The aim is to identify, among 10 elemental crystals, one with a Young's modulus of 50.5 GPa within 3.0 GPa, and to this end the candidates are calculated one at a time with PBEsol in VASP. Previous calculations supply the mean nearest-neighbour distance of all candidates considered here, which are listed in the following table.

```
candidate  structure  mean nearest-neighbour distance (Å)
As             Pm-3m                                2.694
Te            P3_121                                2.911
La               hcp                                3.645
Ba               fcc                                4.354
Ba               hcp                                4.336
Sb              R-3m                                2.931
Lu               hcp                                3.348
Pr               fcc                                3.178
Au               hcp                                2.860
Ca          P6_3/mmc                                3.848
```

Earlier results for elemental crystals show that those with a larger mean nearest-neighbour distance mostly have a lower Young's modulus, and this trend guides the choice of candidates.

For the first candidate, Ba (hcp), the result is 10.7 GPa.

With the value too low, the next choice is La, which has a smaller mean nearest-neighbour distance of 3.645 Å and gives 33.7 GPa.

A linear estimate from the two latest results gives a mean nearest-neighbour distance of about 3.140 Å for the target, and Pr, which at 3.178 Å comes nearest among the remaining crystals, gives 47.3 GPa.

A linear estimate based on the last two results suggests a mean nearest-neighbour distance of about 3.068 Å. Of the remaining crystals, Sb (2.931 Å) lies nearest to this, and its result is 72.1 GPa.

Across the four runs carried out, no crystal met the requirement. The guiding rule and the values already obtained indicate that the desired mean nearest-neighbour distance should lie between 2.931 Å and 3.178 Å, and because none of the untried candidates falls inside these bounds, the search was brought to an end. The nearest value was found for Pr, namely 47.3 GPa.